The aim here is to find, among 10 crystals of three elements, one with a band gap of 1.04 eV to within 0.20 eV. Each candidate gets its own HSEsol calculation in VASP, one after the other. Before these calculations, we relaxed all structures with PBEsol. For guidance we have the mean atomic mass of all candidates, as follows:

<table>
<tr><th>candidate</th><th>mean atomic mass (u)</th></tr>
<tr><td>Al3Sb2As (Imm2)</td><td>67</td></tr>
<tr><td>Al4Sb3P (P-43m)</td><td>63</td></tr>
<tr><td>GaCuSe2 (P-4m2)</td><td>73</td></tr>
<tr><td>TlCuSe2 (I-42d)</td><td>106</td></tr>
<tr><td>Mg3ZnO4 (C2/m)</td><td>25</td></tr>
<tr><td>AuBiS2 (P3m1)</td><td>118</td></tr>
<tr><td>K8SeS3 (Pm-3m)</td><td>41</td></tr>
<tr><td>Al2SbP (P-4m2)</td><td>52</td></tr>
<tr><td>GaB2As3 (Cmc2_1)</td><td>53</td></tr>
<tr><td>Cs2SnCl6 (Fm-3m)</td><td>66</td></tr>
</table>

We lean on earlier results for crystals of three elements, in which a higher mean atomic mass mostly goes together with a smaller band gap.

We began with TlCuSe2, whose band gap comes out at 0.00 eV. The value is too low, so we went for GaCuSe2, which has a lower mean atomic mass of 73 u. It gives 0.89 eV. This crystal meets the target of 1.04 eV, which completes the search.